How the share of Mg replaced by Ag sets the lattice parameter a of Mg6SnAs (Amm2)

Calculations with LDA, run in SIESTA, are used to find the share of Mg replaced by Ag that brings the lattice parameter a of Mg6SnAs (Amm2) to 5.06 Å, allowing 0.01 Å either way. The choice is limited, as the calculations can be carried out only at 0, 4.17, 8.33 and 16.67 %.

We begin at 8.33 %, which yields 4.99 Å. The value falls short of the target. With only one point, the direction is not yet clear, so we try 4.17 % next, which yields 5.01 Å. The last step went the right way but not far enough, so the next run is at 0 %, further on. It gives 5.06 Å. The result is within the tolerance, so the search finishes after three runs.